The question is at which biaxial strain in the (001) plane the mean nearest-neighbour distance of GeSn2C (P-4m2) reaches 2.3431 Å, within 0.0020 Å. We answer it with r2SCAN calculations in VASP. Keep in mind that calculations are possible at -2, -1, 0, +1 and +2 % and at no other settings.

The starting point is 0 %, with a result of 2.3632 Å. Known from physics: stretching a crystal usually moves its atoms apart. With the current value too high, the search moves to -2 % and obtains 2.3430 Å. The result is within the tolerance, which completes the search. In total we made two runs.